### Selection of a crystal with a target band gap from crystals of two elements

The question addressed here is which of 11 crystals of two elements has a band gap of 0.47 eV, within 0.10 eV. The band gap is calculated with PBEsol+D3 in PySCF, one candidate at a time. The crystal structures used here had previously been relaxed with PBE.

The following table gives the mean atomic mass of every candidate, which is known in advance.

```
candidate    structure  mean atomic mass (u)
ZnTe       zinc blende                 96.49
AlP        zinc blende                 28.98
HgTe       zinc blende                164.09
CdS           wurtzite                 72.23
SiO2          P4_12_12                 20.03
CdTe       zinc blende                120.00
CdS        zinc blende                 72.23
InS               Pnnm                 73.44
KI           CsCl type                 83.00
Si3N4            Fd-3m                 20.04
GaP        zinc blende                 50.35
```

In earlier results for crystals of two elements, the mean atomic mass and the band gap mostly move in opposite directions: a higher mean atomic mass goes with a smaller band gap. This is used to select candidates.

The first candidate is SiO2, whose band gap comes out as 5.88 eV. With the value too high, HgTe is chosen next for its higher mean atomic mass of 164.09 u. Its result is 0.00 eV. Since the value is too low, a candidate with a lower mean atomic mass follows, namely ZnTe with 96.49 u. The calculation gives 1.01 eV. A straight line through the last two results puts the target at a mean atomic mass of about 132.63 u. Of the remaining candidates, CdTe comes nearest (120.00 u), and it gives 0.45 eV. Having reached the target after four runs, the search ends with this crystal.